# Finding the share of In replaced by Al that gives GaInSbAs (P2) the wanted median optical transition energy

The aim is to find the share of In replaced by Al at which GaInSbAs (P2) reaches a median optical transition energy of 4.37 eV, to within 0.04 eV. We use TASK calculations, run in VASP. The geometries come from an earlier relaxation with PBEsol. We can only run the calculation at 0, 33.3, 66.7 and 100 %.

To begin with, we calculate at 100 % and get 4.78 eV. A first run at the outermost setting gave a value that was too high. The only way to go from there is toward the other end, so we tried 33.3 % next and got 4.34 eV. This meets the target of 4.37 eV within the tolerance, so no further runs are needed. For reference, interpolation between the runs gives about 37.8 % for exactly 4.37 eV.